The question is which of 8 crystals that contain iron has a longitudinal speed of sound of 5.785 km/s to within 0.060 km/s. The longitudinal speed of sound is obtained candidate by candidate from SevenNet-0 calculations in SevenNet.

For each candidate, the mean atomic mass is known in advance, as the following table shows.

```
candidate     structure  mean atomic mass (u)
FeCo3        Cu3Au type                 58.16
Fe4Ni5Pt           P2/m                 71.19
FeCoPtRh           Pmmm                103.19
FeCo2Ni            P3m1                 58.10
Fe6SiGeB            P-6                 49.62
Ga2FeCo          Pmc2_1                 63.56
Fe2CoPt            Pmmm                 91.43
Fe3Co4Ni4Pt        Pmm2                 69.43
```

For crystals that contain iron, earlier results indicate that the mean atomic mass and the longitudinal speed of sound mostly move in opposite directions, with a higher mean atomic mass going with a lower longitudinal speed of sound. We let this guide the search. For the first candidate, Fe4Ni5Pt, the calculation gives 4.988 km/s. Since the result is below the target, we turn to a crystal with a lower mean atomic mass, namely Fe6SiGeB (49.62 u). It gives 5.773 km/s. We have therefore found the crystal in question and can stop here.